### Tuning the density of ZnPbTe2 (R-3m) by pressure

For ZnPbTe2 (R-3m), the pressure is adjusted until the calculated density lies within 0.030 g/cm³ of 8.042 g/cm³. All runs use r2SCAN in VASP. Calculations are available only at the following settings: 0, 1, 2, 3 and 4 GPa.

Run 1: at 0 GPa, result 7.611 g/cm³. The setting 1 GPa is chosen next, since the value so far is too low and pressure raises the density. The calculation at 1 GPa gives 7.758 g/cm³. From the last two runs a linear estimate gives about 2.9 GPa, so the next run is at 3 GPa, the nearest setting to it. It returns 8.028 g/cm³. The result lies within the tolerance, so the search ends here.

Every run from the preceding description appears in the table below, in sequence.

```
pressure (GPa),density (g/cm³)
0,7.611
1,7.758
3,8.028
```